The task was to set the isotropic strain so that SnO (litharge) had a shortest interatomic distance of 2.201 Å, within 0.003 Å. Calculations with PBE+D3(BJ) in the unnamed plane-wave code answered it. The available settings were -4.55, -3.61, 0 and +1.18 %. No others could be used.

The first run was at +1.18 %. It gave 2.254 Å.

We had a value that was too high. The physics was clear: stretching the lattice lengthens the bonds. So −3.61 % came next. Its result was 2.201 Å. The target was 2.201 Å, and this result fell within the tolerance. The search ended.